Calculations with PBEsol in Quantum ESPRESSO 7.5 serve to find the share of Hf replaced by Ta at which the mean nearest-neighbour distance of HfC (zinc blende) equals 2.1651 Å within 0.0050 Å. Calculations are available only at 0, 25, 50, 75 and 100 %.

The search starts at 100 %, which gives 2.0743 Å. The first run, at the extreme end of the available settings, gives a value below the target, so only the settings on one side remain. The next is 50 %, which gives 2.0952 Å. The last step went the right way but not far enough, so the next run is at 25 %. It gives 2.1047 Å. The step moved toward the target without reaching it. Going further, to 0 %, gives 2.1650 Å. The search thus ends after four runs, the target of 2.1651 Å being met within the tolerance.